This search covers 9 crystals of space group P4_2/mcm. The aim is a formation energy of -0.655 eV/atom, with a tolerance of 0.100 eV/atom, and the formation energy is computed with PBEsol in VASP for one candidate at a time.

The following table lists the mean atomic mass of each candidate, known before the search.

```
candidate    mean atomic mass (u)
KBiF6                          45
KTaF6                          42
Y2O3                           45
KNbF6                          31
Cs2TiAg2Se4                    94
Sc2O3                          28
ZrWC                           96
LaAl2BiO6                      50
KSbF6                          34
```

We let earlier results guide the search. For crystals of space group P4_2/mcm, those with a higher mean atomic mass have mostly shown a higher formation energy. The first candidate is KTaF6, and its formation energy comes out as -3.262 eV/atom. Too low. We therefore moved to a higher mean atomic mass and took ZrWC, with 96 u. It yields 0.040 eV/atom. A linear estimate from the two most recent results gives a mean atomic mass of about 85 u. The nearest remaining crystal is Cs2TiAg2Se4, with 94 u, and it gives -0.949 eV/atom. After three runs, we stop here without a suitable crystal. To meet the target of -0.655 eV/atom, the mean atomic mass should lie between 94 u and 96 u, as both our results and the search rule indicate. No remaining candidate has mean atomic mass in that interval. The closest we came was Cs2TiAg2Se4, with -0.949 eV/atom.